Searching crystals of the CsCl type for a given Debye temperature

The Debye temperature is to be 165 K, within 7 K, for one of 12 crystals of the CsCl type. Candidates are calculated singly with PET-OMAD-S, using UPET.

The following table lists the volume per atom for each candidate, taken from earlier calculations.

```
candidate  volume per atom (Å³)
HfOs                     16.757
BeAu                     12.565
LaCu                     22.890
ScCd                     21.146
ScCu                     16.529
ZrOs                     17.131
NbW                      16.532
AlIr                     13.353
ScRh                     16.127
MgAu                     17.230
TiOs                     14.336
InNi                     14.916
```

Among crystals of the CsCl type, a larger volume per atom has mostly gone with a lower Debye temperature in earlier results, and we use this to choose.

The first candidate is ScCd. Its Debye temperature comes out at 265 K. Above target, so the next candidate has a larger volume per atom. This is LaCu, at 22.890 Å³, giving 164 K. We have found the crystal matching 165 K, after two runs.